Target: a band gap of 4.1 eV ± 0.1 eV, sought among 12 crystals of space group R3. Each candidate is a separate PBEsol calculation in VASP. The candidates and their mean nearest-neighbour distances, as obtained in earlier calculations, are as follows:

| candidate | mean nearest-neighbour distance (Å) |
|---|---|
| CaMgSiCO6 | 1.5844 |
| LaFe2BiO6 | 2.0151 |
| ZrMn2GeO6 | 1.9566 |
| Al2Ga5BiO12 | 1.9359 |
| Na2GeTeO6 | 1.9946 |
| FeCo3Si4 | 2.2864 |
| Cd2WGeO6 | 1.9690 |
| Nb2VMoO6 | 2.0199 |
| Li2SnTeO6 | 1.9553 |
| Ti2MnCoO6 | 1.9156 |
| AlGa5Sb3P3 | 2.4381 |
| LaFeBi2O6 | 2.1402 |

Among crystals of space group R3, a larger mean nearest-neighbour distance has mostly gone with a smaller band gap in earlier results. The search used this as a guide. Starting with Nb2VMoO6, the calculated band gap is 0.0 eV. With the result too low, the next choice is CaMgSiCO6, which has a smaller mean nearest-neighbour distance (1.5844 Å). The calculation gives 4.1 eV. This crystal meets the target within the tolerance, and the search finished after two runs.